Target: a volume per atom of 11.515 Å³ for HfNb2CN2 (Imm2), within 0.020 Å³. Calculations with PET-MAD-S 1.6 in UPET 0.3.1 search over strain along [010] under uniaxial stress. The search is limited to runs at -2.4, -1.2, 0, +1.2 and +2.4 %.

At 0 %, the result is 11.329 Å³. The current value is too low. As stretching a crystal usually gives it more volume, the search steps to +2.4 % and obtains 11.504 Å³. That is close enough to 11.515 Å³, within tolerance, so no further run is made.